This page records a search among 12 crystals that contain gallium for a density of states near the Fermi level of 0.21 states/eV per atom (tolerance 0.01 states/eV per atom). Calculations were done one by one with LDA in GPAW 26.7.0. Structure relaxation was done earlier with rev-vdW-DF2, and I kept those structures here.

For each candidate the mean atomic mass is already known and given here.

```
candidate   structure  mean atomic mass (u)
GaGe2BiSe5       P3m1                  91.0
GaAgTe2           R3m                 108.2
Ga2BiBr         P-6m2                 107.1
GaInAsCl         P3m1                  73.7
GaTe        rock salt                  98.7
Ga2Ge2Se5       P-3m1                  75.5
Ga2SbF          P-6m2                  70.1
Ga2SbCl         P-6m2                  74.2
Ga2SbBr         P-6m2                  85.3
AlGaB2N4         P3m1                  21.8
GaInSbCl         P3m1                  85.4
Al2Ga2AsN3       P3m1                  38.8
```

I chose the next candidate using a trend from earlier results for crystals that contain gallium: where the mean atomic mass is higher, the density of states near the Fermi level is mostly higher as well.

The first candidate is GaAgTe2, and its density of states near the Fermi level comes out as 0.59 states/eV per atom.

To bring the value down I chose AlGaB2N4, with a lower mean atomic mass (21.8 u). It gives 0.17 states/eV per atom.

Linear estimate: mean atomic mass of about 30.0 u. Nearest candidate left: Al2Ga2AsN3 (38.8 u), result 0.14 states/eV per atom.

For Al2Ga2AsN3 the value went the wrong way despite its mean atomic mass. The rule of thumb does not hold every time, and I carried on. Since the result is below the target, I picked Ga2SbF, with a higher mean atomic mass of 70.1 u. Its result is 0.21 states/eV per atom.

This crystal is the match, and the search is finished after four runs.